Using VASP with PBE, the volume per atom is calculated for one of 12 crystals of space group P4/mbm that contain carbon after another, until one comes within 0.20 Å³ of 11.87 Å³. For every candidate, the mean atomic mass is known in advance. Here it is:

| candidate | mean atomic mass (u) |
|---|---|
| Ho2Fe5SiC2 | 66.12 |
| Nb2FeC2 | 53.14 |
| Sc3CoRh4C2 | 62.95 |
| Tm2VIr5C2 | 137.39 |
| Mg2CrIr5C2 | 108.57 |
| V3Pt5C2 | 115.22 |
| Ti2MnC2 | 34.94 |
| YB2C2 | 26.91 |
| VCd2Ni5C2 | 59.32 |
| V3Ni5C2 | 47.03 |
| Mg2FeIr5C2 | 108.96 |
| Mg2CrAg5C2 | 66.40 |

Among crystals of space group P4/mbm that contain carbon, a higher mean atomic mass has mostly gone with a larger volume per atom in earlier results. That is a useful guide for picking the next candidate.

1. The first crystal calculated is Sc3CoRh4C2. Its volume per atom is 13.35 Å³.
2. Too high. Moving to a lower mean atomic mass, the next choice is Ti2MnC2 (34.94 u), which yields 9.53 Å³.
3. The last two results, joined by a straight line, suggest a mean atomic mass of about 52.10 u. Next is therefore Nb2FeC2, at 53.14 u, the nearest remaining candidate, giving 10.86 Å³.
4. Too low. Moving to a higher mean atomic mass, the next choice is VCd2Ni5C2 (59.32 u), which yields 11.80 Å³.

That matches 11.87 Å³ within the tolerance, so this crystal is the one sought, found after four runs.